**Searching crystals of three elements for a chosen Debye temperature**

The question was which of 13 crystals of three elements had a Debye temperature of 356.61 K, within 10.00 K. We calculated the Debye temperature one candidate at a time, with PET-OMat-S in UPET. Earlier calculations had already given us the volume per atom of all the candidates. They are listed here.

```json
[
  {"candidate": "Al5InP6", "structure": "P3m1", "volume per atom (Å³)": 21.73},
  {"candidate": "AlNi2As", "structure": "Pmn2_1", "volume per atom (Å³)": 13.42},
  {"candidate": "B4P3N", "structure": "P-43m", "volume per atom (Å³)": 10.25},
  {"candidate": "TaCo2Ir", "structure": "P4/mmm", "volume per atom (Å³)": 13.13},
  {"candidate": "Pd4Si3Ge", "structure": "Cmc2_1", "volume per atom (Å³)": 15.47},
  {"candidate": "La2Al3Fe", "structure": "R-3m", "volume per atom (Å³)": 21.22},
  {"candidate": "HfMoN2", "structure": "P3m1", "volume per atom (Å³)": 11.08},
  {"candidate": "MnNiSb6", "structure": "C2/m", "volume per atom (Å³)": 24.69},
  {"candidate": "Ni5PdC2", "structure": "C2", "volume per atom (Å³)": 10.44},
  {"candidate": "Au2GeTe3", "structure": "Imm2", "volume per atom (Å³)": 31.36},
  {"candidate": "V3Mn3Sn2", "structure": "P-6m2", "volume per atom (Å³)": 14.53},
  {"candidate": "NiCuSn", "structure": "I4/mmm", "volume per atom (Å³)": 15.03},
  {"candidate": "Mg5TeSe4", "structure": "I-4m2", "volume per atom (Å³)": 28.37}
]
```

Among crystals of three elements, earlier results showed a larger volume per atom mostly going with a lower Debye temperature, and that guided which candidate we picked. First up was Pd4Si3Ge. Its Debye temperature was 331.04 K. It was too low, so we went for a crystal with a smaller volume per atom. That was NiCuSn, at 15.03 Å³, and it came out at 314.43 K. NiCuSn broke the rule of thumb and moved away from the target, so more than volume per atom was at play. The search went on. To bring the value up, the next pick had a smaller volume per atom. It was AlNi2As, whose volume per atom was 13.42 Å³, and the result was 347.82 K. AlNi2As met the target with 347.82 K, after three runs.